At which pressure does the band gap of MgZnO2 (C2/m) reach 2.59 eV, within 0.02 eV? Calculations with PBEsol in SIESTA 5.4.2 answer this. The geometries used here were relaxed with another method, r2SCAN. The choice of setting is limited to 0, 2.5, 5, 7.5 and 10 GPa.

At 7.5 GPa, the first run gives 2.51 eV.

The result is too low. To find which way to go, the next run is at 10 GPa. It gives 2.58 eV. This meets the target 2.59 eV. No further runs are needed.